## Finding the pressure that gives Ti2InC (P6_3/mmc) the right volume per atom

The question is which pressure gives Ti2InC (P6_3/mmc) a volume per atom of 14.08 Å³, within a tolerance of 0.06 Å³. Each step is a calculation with CHGNet 0.3.0, carried out in the chgnet package. Because runs can only be performed at 0, 3, 6, 9 and 12 GPa, the question comes down to choosing among these settings.

To begin with, a run at 0 GPa gives 15.34 Å³. It is known that pressure lowers the volume per atom. Since the value found so far is too high, the search shifts accordingly to 6 GPa, where the result is 14.60 Å³. A straight line through the last two runs reaches the target at about 10.2 GPa. The nearest available setting is 9 GPa, which gives 14.33 Å³. Fitting a straight line to the last two points puts the target near 11.8 GPa. At 12 GPa, the nearest setting available, the result is 14.07 Å³. This is within the tolerance of the target value, so no further runs are needed.